The density of HfNbO4 (I4_1/amd) as a function of biaxial strain in the (100) plane

For HfNbO4 (I4_1/amd) I wanted the biaxial strain in the (100) plane at which the density reaches 8.772 g/cm³, within 0.020 g/cm³. I searched for it with PET-OMAD-S calculations in UPET. The settings are limited to -0.75, 0, +0.75 and +1.5 %, so any run has to use one of them.

I began with a run at 0 % and got 8.978 g/cm³.

At this point the result was too high. It is known that stretching a crystal usually lowers its density, and that told me which side to search on. The next setting was +0.75 %, with a result of 8.879 g/cm³.

Following a straight line through the last two runs leads to about +1.56 %. The nearest available setting, +1.5 %, gave 8.779 g/cm³.

Since this lies within the tolerance, no further runs were needed. The search took three runs in total.